## Matching a set band gap across crystals that contain germanium

The target is a band gap of 3.1 eV, within 0.1 eV. The candidates are 8 crystals that contain germanium. One candidate at a time is calculated with LDA in CP2K. Relaxation of the structures was done separately, with r2SCAN+D3(BJ). The table gives the known mean atomic mass for every candidate.

| candidate | structure | mean atomic mass (u) |
|---|---|---|
| GeP | C2/m | 51.80 |
| Ga2Ge4O11 | P-1 | 35.64 |
| Ge2H2O3 | R-3 | 27.90 |
| GeBiTe3 | P-31m | 132.88 |
| MgGeO3 | Pnma | 28.99 |
| In2Ge4O11 | P-1 | 40.95 |
| Al2Ge4O11 | P-1 | 30.62 |
| MgGeO3 | R-3 | 28.99 |

Earlier results for crystals that contain germanium show a trend. Those with a higher mean atomic mass mostly have a smaller band gap. This guides the choice of candidate.

The calculation for Al2Ge4O11 comes first. Its band gap is 2.2 eV. This is below the target. The next candidate should have a lower mean atomic mass. The choice is Ge2H2O3 (27.90 u), which gives 4.3 eV. The value is too high. The search moves to a higher mean atomic mass. For MgGeO3 (Pnma), with 28.99 u, the result is 3.1 eV. The crystal matches the target within the tolerance. No further candidates are needed.